**Search over biaxial strain in the (001) plane for the density of CsOs2O6 (Fd-3m)**

Task: find the biaxial strain in the (001) plane at which the density of CsOs2O6 (Fd-3m) reaches 7.68 g/cm³, within 0.03 g/cm³. Calculations with PBE in CP2K. Runs are available only at -3, -1.5, 0, +1.5 and +3 %.

Initial setting 0 %, result 7.56 g/cm³.

Value so far is too low. Since stretching a crystal usually lowers its density, the next setting is -3 %, which gives 7.85 g/cm³.

From a linear fit to the last two runs, target near -1.2 %. Closest setting -1.5 % gives 7.70 g/cm³.

That meets the tolerance. No further runs needed.

For reference, the runs in the order performed:

<table>
<tr><th>strain (%)</th><th>density (g/cm³)</th></tr>
<tr><td>0</td><td>7.56</td></tr>
<tr><td>-3</td><td>7.85</td></tr>
<tr><td>-1.5</td><td>7.70</td></tr>
</table>